# The share of K replaced by Na at which KHS (Pmc2_1) reaches a chosen refractive index at 589 nm

Using PBEsol as run in VASP, calculations are performed for KHS (Pmc2_1) at several values of the share of K replaced by Na until its refractive index at 589 nm lies within 0.01 of 1.77. Only the settings 0, 25, 75 and 100 % are available for the runs.

As a starting point, a run at 25 % yields 1.71. The result so far is too low, but with only one point the direction of change is not yet known. A second run at 100 % gives 1.80. A linear estimate from the last two points puts the target at roughly 75 %. The next run is therefore made at 75 %, the nearest available setting, and gives 1.77. This is close enough to the target to end the search, which took three runs in total.